## Target formation energy: a search across crystals that contain mercury

This section describes how I searched 13 crystals that contain mercury for a formation energy of −0.333 eV/atom (within 0.040 eV/atom), computing the formation energy for each candidate in turn with PBEsol in Quantum ESPRESSO 7.5.

The table below gives the known mean atomic mass for every candidate.

| candidate | mean atomic mass (u) |
|---|---|
| BaSrHgAs2 (P3m1) | 115.08 |
| Hg2Sb2Te5 (P3m1) | 142.52 |
| HgPb3S4 (Pm-3m) | 118.80 |
| MgCd3Hg3Te7 (R3m) | 132.61 |
| Hg6Te5S (P-4m2) | 156.13 |
| MgHgS2 (R3m) | 72.25 |
| CaHgF4 (Cmmm) | 52.78 |
| MgZnHg2S4 (P3m1) | 77.39 |
| CsHgBr3 (cubic perovskite) | 114.64 |
| Ni2HgSn (P-6m2) | 109.17 |
| ZnCd3HgTe5 (P1) | 124.12 |
| Zn2CdHgS4 (R3m) | 71.50 |
| Hg7Se2S5 (R3m) | 123.03 |

To choose among the candidates, I relied on earlier results for crystals that contain mercury: in these, the formation energy is mostly higher where the mean atomic mass is higher. For the first candidate, BaSrHgAs2, the calculation gives −0.810 eV/atom. Because this is too low, I picked Hg2Sb2Te5 next, with a higher mean atomic mass (142.52 u). The calculation yields −0.069 eV/atom. From a linear estimate based on the last two results, the target corresponds to a mean atomic mass near 132.74 u. The closest remaining candidate is MgCd3Hg3Te7, with 132.61 u. Its result is −0.323 eV/atom. This crystal is therefore the one I was looking for.